For LiAl (Fd-3m), a strain normal to the plane of -1.6 % is wanted, with a tolerance of 0.2 %. The biaxial strain in the (001) plane is changed from run to run, and the strain normal to the plane is calculated each time with SevenNet-l3i5 in SevenNet 0.13.0. It should be kept in mind that runs are possible at -1.5, -0.75, +0.75 and +1.5 % and at no other settings.

First, the calculation is run at -0.75 %, giving 0.8 %. A value that is too high has been obtained. As a crystal that is stretched in a plane usually gets thinner across it, the next run is made at +1.5 %. This run yields -1.6 %. This is within the tolerance, so the search is complete.